### A search over biaxial strain in the (001) plane for a chosen density of ZrTiPb2O6 (I4mm)

Calculations with PBEsol in VASP 6.6.1 were used to determine at which biaxial strain in the (001) plane the density of ZrTiPb2O6 (I4mm) came to 8.118 g/cm³, within 0.001 g/cm³. The calculations were restricted to the settings -1.5, -0.75, 0, +0.75 and +1.5 %, and no other values were accessible.

Starting at +0.75 %, the first result was 8.044 g/cm³.

Because stretching a crystal usually lowers its density, and the value obtained so far was too low, the appropriate next setting was 0 %. It gave 8.089 g/cm³.

A straight line through the last two runs reached the target at about −0.48 %. The nearest available setting was −0.75 %, which gave 8.117 g/cm³.

The result lay within the tolerance of the target, so the search for 8.118 g/cm³ was complete after three runs.